We search for the biaxial strain in the (0001) plane that brings the volume per atom of Al10WMo (P312) to 15.421 Å³, allowing 0.050 Å³, using PBE in Quantum ESPRESSO 7.5. Only the settings -2, -1, 0, +1 and +2 % can be computed, and the search is restricted to them.

A first run at -1 % yields 15.210 Å³. So far the result is too low. It is known that stretching a crystal usually gives it more volume. This points to 0 % as the next setting, which yields 15.453 Å³. That meets the target of 15.421 Å³ within the tolerance. The search ends after two runs.